The question was which of 9 films with (010) faces had a band gap of 1.42 eV, within 0.10 eV. I calculated the band gap for one candidate at a time with PBE in Quantum ESPRESSO 7.5. The mean nearest-neighbour distance of each candidate was already known from earlier calculations:

| candidate | crystal structure | film | mean nearest-neighbour distance (Å) |
|---|---|---|---|
| CaF2(010) | Pnma | 5.5 Å | 2.217 |
| Al2GaInP4(010) | Cm | 7.9 Å | 2.377 |
| RbRu2Ge2(010) | Fddd | 10.6 Å | 2.588 |
| ZrTiN(010) | Cmmm | 3.8 Å | 2.115 |
| Sr2HfO4(010) | Pbam | 15.5 Å | 2.200 |
| MgV2O6(010) | C2/m | 3.5 Å | 1.732 |
| GeSn(010) | Fmmm | 8.2 Å | 2.724 |
| MgTi2O5(010) | Cmcm | 9.8 Å | 1.869 |
| FeCo(010) | P2_1/m | 6.0 Å | 2.408 |

Earlier results for films with (010) faces showed that those with a larger mean nearest-neighbour distance mostly had a smaller band gap, so I used that to guide the choice.

The search began with FeCo(010), for which I got 0.00 eV. The result was below the target, so the next candidate needed a smaller mean nearest-neighbour distance. I chose CaF2(010) (2.217 Å), which gave 6.75 eV. The last two points, on a straight line, pointed to a mean nearest-neighbour distance of about 2.368 Å. Among the remaining crystals, Al2GaInP4(010) with 2.377 Å was closest. It gave 1.44 eV. Since that was close enough to 1.42 eV, this crystal was the one sought.